The maximum zone-centre phonon frequency without LO shift of crystals of three elements: locating a chosen value

One at a time, 15 crystals of three elements are calculated with PBEsol in VASP until one shows a maximum zone-centre phonon frequency without LO shift of 236.67 cm⁻¹, within 20.00 cm⁻¹.

Values of the volume per atom for all candidates are available from earlier calculations and appear below.

```
candidate          volume per atom (Å³)
HfTiS4 (P2_1/m)                    18.1
MgSiS3 (R-3)                       17.6
MgSe2O5 (C2/c)                     13.2
CaPbF6 (Fm-3m)                     20.0
YInP2 (P4/mmm)                     21.7
LiGa2Pt (Heusler)                  14.1
YSc4N5 (R-3m)                      11.8
LiTlCl3 (Fm-3m)                    32.3
Au4AsF (P-43m)                     23.5
AlOs2Mo (Heusler)                  14.2
YSc4N5 (C2/m)                      11.8
TaIr2Mo (P4/mmm)                   15.1
Sc4InN5 (I4/mmm)                   11.5
MgHgS2 (P6_3mc)                    24.0
NiIr2Si6 (I4/mmm)                  14.5
```

Since earlier results for crystals of three elements show a larger volume per atom mostly going with a lower maximum zone-centre phonon frequency without LO shift, the candidates are chosen accordingly.

For HfTiS4, the first candidate, the result is 357.12 cm⁻¹. Next, because the value is too high, comes YInP2, whose volume per atom of 21.7 Å³ is larger. Its result is 283.14 cm⁻¹. On a straight line through the two latest results, the target lies near a volume per atom of 24.0 Å³. Among the remaining candidates, MgHgS2 (24.0 Å³) is closest and yields 372.87 cm⁻¹. For MgHgS2, the result moved away from the target, against the rule of thumb, so the volume per atom is evidently not all that counts. The search goes on. Since the result is too high, the next candidate has a larger volume per atom. This is LiTlCl3, at 32.3 Å³, and it gives 233.29 cm⁻¹. Since this is within the tolerance of the target value, this crystal is the one that was looked for, found after four runs.